# Tuning the minimum direct gap of SrSiO3 (cubic perovskite) by biaxial strain in the (001) plane

At what biaxial strain in the (001) plane would the minimum direct gap of SrSiO3 (cubic perovskite) reach 5.964 eV, within 0.010 eV? Calculations with TASK in GPAW were used to find out. The structures used here had first been relaxed with HSE06. Only a fixed set of settings was available for the simulations: -1.5, -1, -0.5 and 0 %.

The initial run was made at −0.5 % and gave 6.040 eV.

That was too high, and a single run could not show which way to go, so a second run followed at −1.5 %. It gave 6.204 eV.

A straight line through the last two runs reached the target at about −0.04 %. The nearest available setting was 0 %, which gave 5.959 eV.

That was close enough to 5.964 eV, and the search ended after three runs.